In this exercise, we look for the uniaxial strain along z at which BP (zinc blende) has a minimum direct gap of 3.33 eV, to within 0.01 eV. The calculations use r2SCAN in the unnamed plane-wave code. The available runs cover -3, -2.5, -2, -1.5, -1, -0.5 and 0 %, and no other settings.

Starting at −1 %, we obtain 3.51 eV. Too high so far. Since one run says nothing about the direction, we add a run at −2.5 %. It gives 3.37 eV. The linear estimate from the last two runs is about −2.93 %. Of the available settings, −3 % is nearest. It gives 3.32 eV. The result is within the tolerance, and the search is finished after three runs.

The table gives the complete set of runs described above, from first to last.

```
strain (%)  minimum direct gap (eV)
−1                             3.51
−2.5                           3.37
−3                             3.32
```